We search 12 germanium-doped crystals for a maximum gap near the Fermi level of 0.82 eV, within 0.10 eV, and calculate the maximum gap near the Fermi level for one candidate at a time with PBE in Quantum ESPRESSO 7.5.

Earlier calculations give the distance to the site's neighbours of each candidate, as listed below.

\begin{tabular}{lrrr}
\hline
candidate & crystal structure & defect & mean distance to neighbours (Å) \\
\hline
Y2Si3N4O3 & P-42\_1m & Ge-doped, cell of 48 atoms & 1.8463 \\
TiO2 & P4\_2/mnm & Ge-doped, cell of 24 atoms & 1.9344 \\
GaInN2 & Cm & Ge-doped, cell of 36 atoms & 1.9170 \\
ScAlN2 & C2/m & Ge-doped, cell of 24 atoms & 2.1651 \\
Si3N4 & P31c & Ge-doped, cell of 28 atoms & 1.8373 \\
AlGa5N6 & R3 & Ge-doped, cell of 24 atoms & 1.9389 \\
Hf3Si3N8 & R3 & Ge-doped, cell of 28 atoms & 2.3249 \\
AlB2SbP2 & P3m1 & Ge-doped, cell of 24 atoms & 2.1134 \\
MgSiO3 & Imm2 & Ge-doped, cell of 30 atoms & 1.9005 \\
ScBO3 & R-3c & Ge-doped, cell of 40 atoms & 1.8139 \\
AlInCdO4 & R3m & Ge-doped, cell of 28 atoms & 1.9016 \\
Li2NbMn3O8 & C2/m & Ge-doped, cell of 28 atoms & 1.9677 \\
\hline
\end{tabular}

The choice follows a trend from earlier results. In germanium-doped crystals, the maximum gap near the Fermi level is mostly smaller when the distance to the site's neighbours is larger.

We begin the search with Ge-doped Y2Si3N4O3. Its maximum gap near the Fermi level comes out as 2.84 eV. This is above the target, so we pick a crystal with a larger distance to the site's neighbours next: Ge-doped AlB2SbP2, with a distance to the site's neighbours of 2.1134 Å. It gives 0.30 eV. This is below the target, so we pick a crystal with a smaller distance to the site's neighbours next: Ge-doped Li2NbMn3O8, with a distance to the site's neighbours of 1.9677 Å. It gives 0.81 eV. We reach the target with Ge-doped Li2NbMn3O8, which gives 0.81 eV, after three runs in total.